Using MACE with MACE-MPA-0, candidates among 9 crystals that contain niobium are calculated one by one until one has a shear modulus of 126 GPa, within 3 GPa.

Known volume per atom values for the candidates, from earlier calculations:

```
candidate     structure  volume per atom (Å³)
Nb2CuSi2           Immm                 14.32
TaNbO4             Cmmm                 12.13
TaNbGe2            R-3m                 17.86
Ta2NbC3          I4/mmm                 11.27
Nb2Cd3P4          P-43m                 22.69
NbW2Mo2            C2/m                 16.30
TaNbSb2            Imm2                 21.52
Ti4TaNbAl9Mo       Pmmm                 15.99
Zr2Hf4NbN7         C2/m                 11.78
```

Guide for the choice: in earlier results for crystals that contain niobium, a larger volume per atom mostly comes with a lower shear modulus. First candidate: TaNbO4, with a shear modulus of 69 GPa. The result lies below the target. The next candidate therefore has a smaller volume per atom: Ta2NbC3, at 11.27 Å³, which gives 205 GPa. Drawing a straight line through the two latest points gives a volume per atom of roughly 11.77 Å³. Zr2Hf4NbN7, with 11.78 Å³, is nearest and yields 125 GPa. This crystal fits the target, and the search ends after three runs.